Here the question is at what pressure the mean nearest-neighbour distance of Hf (hcp) comes to 3.0558 Å within 0.0020 Å, and it is answered by PBEsol calculations run in VASP 6.6.1. Only the settings 0, 1.5, 3 and 4.5 GPa were accessible in the calculations.

A value of 3.0908 Å is obtained in the first run, at 0 GPa.

So far the result is too high, and pressure usually brings the atoms closer together. The search therefore moves to 3 GPa, where the value is 3.0670 Å.

The linear estimate based on the last two runs is about 4.4 GPa. Running at the nearest available setting, 4.5 GPa, yields 3.0559 Å.

With this value inside the tolerance, the search is complete.